Using PBE in VASP, we search for the biaxial strain in the (100) plane at which Mn4Al11 (P-1) has a maximum atomic spin moment of 0.83 μB, to within 0.03 μB. Calculations are available only at 0, +1.2, +2.4 and +3.6 %.

At 0 %, the first calculation yields 0.77 μB. At the extreme setting the first result was too low, which leaves settings on one side only. The next run, at +2.4 %, gave 0.93 μB. From the last two runs, a linear estimate puts the target at about +0.9 %. The closest available setting is +1.2 %, which gives 0.84 μB. With this, the search for 0.83 μB is complete after three runs.

The runs described above are listed below in the order in which they were made.

| strain (%) | max. spin moment of an atom (μB) |
|---|---|
| 0 | 0.77 |
| 2.4 | 0.93 |
| 1.2 | 0.84 |